### Finding the strain along [010] under uniaxial stress that gives WMo2Si6 (C222) a desired transverse strain

We want to find the strain along [010] under uniaxial stress at which WMo2Si6 (C222) has a transverse strain of -0.134 %, to within 0.030 %, using PBEsol calculations in VASP. Calculations are available only at the following settings: -1.6, -0.8, +0.8 and +1.6 %.

The first run, at -0.8 %, gives 0.147 %. The value so far is too high. Since a crystal that is stretched in one direction usually shrinks across it, the next setting to try is +0.8 %, which gives -0.152 %. This is close enough to -0.134 % to end the search, which took two runs in total.